Screening crystals that contain nitrogen by electronic permittivity

The aim is a crystal with an electronic permittivity of 6.2, within 0.1, chosen from 14 crystals that contain nitrogen. Candidates are calculated one by one with PBE in the unnamed plane-wave code.

The table below lists the band gap of every candidate, taken from earlier calculations.

| candidate | structure | band gap (eV) |
|---|---|---|
| Sc2Al3InN6 | P3m1 | 1.62 |
| HfSi5N8 | I-4 | 3.35 |
| AlN | rock salt | 4.44 |
| Al3Ga2InN6 | P1 | 2.23 |
| ScAl2GaB2N6 | Cm | 2.75 |
| ZnGeN2 | Pna2_1 | 1.66 |
| Al3BN4 | P-43m | 3.37 |
| Ge3N4 | Fd-3m | 1.87 |
| Al4GaBN6 | Cm | 3.72 |
| Ga3PN2 | Cmc2_1 | 1.61 |
| AlN | zinc blende | 3.31 |
| HfGe5N8 | Pm | 1.53 |
| YScAlN3 | P3m1 | 0.38 |
| Si2GeN4 | I-42d | 3.08 |

For crystals that contain nitrogen, I know from earlier results that the electronic permittivity mostly falls as the band gap rises. Where I need a lower electronic permittivity, I pick a candidate whose band gap is larger. Starting with HfSi5N8, I get 5.3. Too low, then. I move to Al3Ga2InN6, whose band gap is smaller at 2.23 eV, and get 5.5. The result is too low. The next candidate should have a smaller band gap, so I take ZnGeN2, with 1.66 eV, and obtain 6.2. That is within the tolerance, so this is the crystal I was looking for.